### Search among films with (110) faces for a target ionisation energy

Of 11 films with (110) faces, which reaches an ionisation energy of 7.66 eV, within 0.10 eV? Calculations with r2SCAN in the unnamed code answer this, one candidate at a time.

The table gives the band gap of every candidate from earlier calculations.

| candidate | crystal structure | film | band gap (eV) |
|---|---|---|---|
| ScTaO4(110) | P2/c | 3.7 Å | 4.157 |
| Y2Si2O7(110) | C2/m | 5.4 Å | 4.298 |
| TiO2(110) | rutile | 9.7 Å | 1.746 |
| Mg2SbN3(110) | Cmc2_1 | 15.4 Å | 1.571 |
| GaAlAs2(110) | I-42d | 6.0 Å | 0.617 |
| ZrO2(110) | P2_1/c | 3.6 Å | 4.290 |
| BaSrBiCl(110) | P4/mmm | 13.2 Å | 0.690 |
| InAs(110) | zinc blende | 6.6 Å | 0.738 |
| ThCl4(110) | I4_1/amd | 11.9 Å | 4.091 |
| Cd2Ge2As3N(110) | – | 8 Å, N at the surface | 0.779 |
| Li5Zn7In2P7(110) | – | 14 Å, In at the surface | 1.010 |

The choice is guided by earlier results for films with (110) faces: a larger band gap usually comes with a higher ionisation energy.

The first candidate is InAs(110), with an ionisation energy of 5.13 eV.

The value lies below the target, so ThCl4(110) is chosen for its larger band gap, 4.091 eV. It yields 8.53 eV.

This is too high, so the next candidate has a smaller band gap: TiO2(110), with 1.746 eV. It gives 7.70 eV.

This meets the target within the tolerance, so the search ends here with this crystal.